### A search among crystals of space group F-43m for a given maximum zone-centre phonon frequency without LO shift

Among 10 crystals of space group F-43m, a crystal is sought whose maximum zone-centre phonon frequency without LO shift lies within 10.0 cm⁻¹ of 445.2 cm⁻¹. The maximum zone-centre phonon frequency without LO shift is obtained candidate by candidate from PET-OMAD-S calculations in UPET 0.3.1. The search can draw on the mean atomic mass, which is known for each candidate and listed below.

| candidate | mean atomic mass (u) |
|---|---|
| Li2InIr | 80.2 |
| MgInAgSn | 91.4 |
| Li2InAu | 81.4 |
| TaAlAgRu | 104.2 |
| LiPtRhBi | 128.5 |
| MgAgAuSn | 112.0 |
| LiMgCdPd | 62.5 |
| LiZnPtSn | 96.5 |
| GeSn5N8 | 55.6 |
| CsNaYTlCl6 | 66.2 |

For crystals of space group F-43m, a higher mean atomic mass has mostly been accompanied by a lower maximum zone-centre phonon frequency without LO shift in earlier results. This relation is used to direct the search.

The search started from CsNaYTlCl6, for which the calculated maximum zone-centre phonon frequency without LO shift is 291.3 cm⁻¹.

Because the result is too low, a candidate with a lower mean atomic mass followed, namely GeSn5N8 with 55.6 u. The calculated value is 758.7 cm⁻¹.

The last two results, taken on a straight line, point to a mean atomic mass of approximately 62.7 u. This is best matched among the remaining crystals by LiMgCdPd, with 62.5 u. The result was 348.1 cm⁻¹.

The search is complete, and it has not produced a match. Taking the results to date and the guiding rule into account, the mean atomic mass of the wanted crystal should be between 55.6 u and 62.5 u. The untried candidates do not include any with a value in that interval. The closest result obtained was 348.1 cm⁻¹, for LiMgCdPd.